Goal for SnSO (P2_13): find the strain along [110] under uniaxial stress that gives a mean nearest-neighbour distance of 2.298 Å, to within 0.002 Å. Runs are done in the unnamed code at the PBE level. The available settings are 0, +1, +2 and +3 %, and no others can be run.

Starting at +1 %, the calculation gives 2.309 Å. Since the value is too high and the trend is unknown, a test run follows at 0 %: 2.313 Å. On a linear estimate the target lies at about +3.8 %. The closest setting that can be run is +3 %: 2.295 Å. Since the target falls between +1 % and +3 %, the next run is at +2 %, between them: 2.303 Å. Between +2 % and +3 % the result passes 2.298 Å, yet both miss the tolerance. There is no setting in between. Best available: +3 %, giving 2.295 Å. By a straight line between the two, the target would be reached at roughly +2.6 %.